At which pressure does the effective hole mass of Pb2CBr2O3 (P4/mbm) come to 0.744 mₑ, within 0.010 mₑ? We settle this by calculations with LAK in VASP. Before these calculations, all structures were relaxed with r2SCAN. Calculations are available only at the following settings: 0, 2.5, 5 and 7.5 GPa.

We begin at 0 GPa and obtain 0.910 mₑ. Starting at the limit of the range, the first run gave too high a value. The remaining settings all lie on one side of it. Of these, 2.5 GPa comes next. Its run gives 0.815 mₑ. Drawing a straight line through the two most recent results, the target lies at roughly 4.4 GPa. At the nearest setting, 5 GPa, the result is 0.750 mₑ. This is close enough to 0.744 mₑ to end the search, which took three runs in total.